Calculations with PBE, run in VASP 6.6.1, are used here to find the biaxial strain in the (001) plane that brings the volume per atom of Li2PbAsN (P4/mmm) to 16.669 Å³ within 0.030 Å³. The calculations can only be run at a fixed set of settings: -1, -0.5, 0, +0.5 and +1 %.

A first calculation is made at 0 %. It returns 16.428 Å³. It is well established that stretching a crystal usually gives it more volume. Given that the current value is too low, +1 % is the natural next choice, and it yields 16.680 Å³. That meets the target within the tolerance, so no further runs are needed.